Calculations with r2SCAN, run in VASP 6.6.1, are used here to find the share of S replaced by Se that brings the Debye temperature of CaS (rock salt) to 388.88 K within 6.00 K. The search is confined to 0, 25, 50, 75 and 100 %, as these are the only settings at which runs can be made.

Starting at 0 %, the calculation gives 475.78 K. With the first run at a limit of the range and its value too high, the remaining candidates all lie on one side. Trying 25 % next gives 429.84 K. Drawing a straight line through the last two results points to roughly 47 %. The closest setting on offer, 50 %, yields 387.72 K. This run at 50 % gives 387.72 K, close enough to 388.88 K. The search took three runs.

The table below lists every run described above, in the order in which it was made.

```
share replaced (%)  elastic Debye temperature (K)
0                                          475.78
25                                         429.84
50                                         387.72
```